**Minimum direct gap among crystals that contain magnesium**

Here the candidates are 10 crystals that contain magnesium, and the target is a minimum direct gap of 3.9 eV within 0.1 eV. We compute it with PBE in CP2K for one crystal at a time. Each crystal structure was first relaxed with PBEsol, and the calculations started from these geometries. The following table gives the known mean atomic mass of each candidate.

| candidate | structure | mean atomic mass (u) |
|---|---|---|
| Mg3Zn2O5 | R-3m | 28.4 |
| MgNb2O6 | P2_12_12 | 34.0 |
| Mg4ZnO5 | I4/m | 24.3 |
| Mg4GaCuO6 | P2/m | 27.2 |
| Mg3ZnO4 | Pm-3m | 25.3 |
| MgSc2O4 | spinel | 25.5 |
| Mg2ZrPbO6 | Fm-3m | 44.3 |
| MgZn7Se8 | Pm | 69.6 |
| Mg5CdO6 | C2/m | 27.5 |
| Mg6WSO12 | R-3 | 27.7 |

For crystals that contain magnesium, earlier results suggest a simple rule: a higher mean atomic mass usually means a smaller minimum direct gap. We let this rule steer the search. Starting with MgNb2O6, we find a minimum direct gap of 3.1 eV. As the value falls short of the target, the next candidate is chosen with a lower mean atomic mass. This is Mg3ZnO4 (25.3 u), which yields 3.4 eV. The result is below target, so Mg4ZnO5, with a lower mean atomic mass of 24.3 u, is next. It gives 3.9 eV. This is the crystal that meets the target of 3.9 eV, so the search is complete.